Which of 13 crystals that contain scandium has a band gap of 2.32 eV, within 0.10 eV? The band gap is calculated for one candidate at a time with PBE in the unnamed plane-wave code.

The table below lists the formation energy for each candidate. These values come from earlier calculations.

```json
[
  {"candidate": "YScAlN3 (Cc)", "formation energy (eV/atom)": -1.49},
  {"candidate": "ScBP2 (Cm)", "formation energy (eV/atom)": -0.57},
  {"candidate": "Y2ScAl3N6 (C2/m)", "formation energy (eV/atom)": -1.28},
  {"candidate": "Sc3Ga2N5 (Immm)", "formation energy (eV/atom)": -1.10},
  {"candidate": "ScZr2V (Pmm2)", "formation energy (eV/atom)": 0.21},
  {"candidate": "Sc3AlN4 (P4/mmm)", "formation energy (eV/atom)": -1.63},
  {"candidate": "MgScTlAg (F-43m)", "formation energy (eV/atom)": -0.25},
  {"candidate": "ScGaSi2O7 (C2)", "formation energy (eV/atom)": -2.71},
  {"candidate": "La2Y2Sc2O9 (P3m1)", "formation energy (eV/atom)": -3.35},
  {"candidate": "Sc2Al3BN6 (P3m1)", "formation energy (eV/atom)": -1.14},
  {"candidate": "ScAlGa2N4 (Pm)", "formation energy (eV/atom)": -0.92},
  {"candidate": "ScInGe2O7 (C2)", "formation energy (eV/atom)": -2.05},
  {"candidate": "ScBN2 (P3m1)", "formation energy (eV/atom)": -0.70}
]
```

Earlier results for crystals that contain scandium show that those with a higher formation energy mostly have a smaller band gap. This rule guides the choice of the next candidate.

The first candidate is La2Y2Sc2O9. Its band gap comes out as 2.79 eV. The result is above the target. The next choice is a crystal with a higher formation energy: ScGaSi2O7, at -2.71 eV/atom. It gives 4.03 eV. Here the rule of thumb fails. The result for ScGaSi2O7 moved away from the target, so the formation energy is not the whole story. We keep searching. To lower the result, we choose a higher formation energy. The candidate YScAlN3 (-1.49 eV/atom) gives 2.32 eV. The value is within the tolerance. This crystal is therefore the one sought, and the search ends after three runs.